### Search for an effective electron mass target among crystals of space group Pmm2

Among 11 crystals of space group Pmm2, a crystal is sought whose effective electron mass is 0.682 mₑ ± 0.020 mₑ. Candidates are calculated one by one with LDA in GPAW. Structures: relaxed with PBEsol prior to these calculations.

The band gap of each candidate is known from earlier calculations and is listed below.

```
candidate   band gap (eV)
Al4SbAs2P             0.6
ZnBeCd2Se4            1.0
CsRbAu2Te2            0.9
Sr2ZrHfO6             3.4
MgBeCd2Se4            1.3
Ba2ScTaO6             1.1
BaZr2PbO6             3.3
BeCd2PbSe4            0.6
Sr2LaNbO6             2.3
Ga3As2P               0.7
BaHf2PbO6             3.5
```

For crystals of space group Pmm2, earlier results indicate that the effective electron mass is mostly larger where the band gap is larger. The search uses this as a guide.

Starting with BeCd2PbSe4, the calculated effective electron mass is 0.173 mₑ.

Since the value lies below the target, Sr2LaNbO6 is chosen for its larger band gap of 2.3 eV. It yields 0.541 mₑ.

From a straight line through the two latest results, the band gap sought is about 3.0 eV, so BaZr2PbO6, whose band gap of 3.3 eV is nearest among those remaining, is calculated next. It gives 0.668 mₑ.

This is the crystal sought. The search is complete after three runs.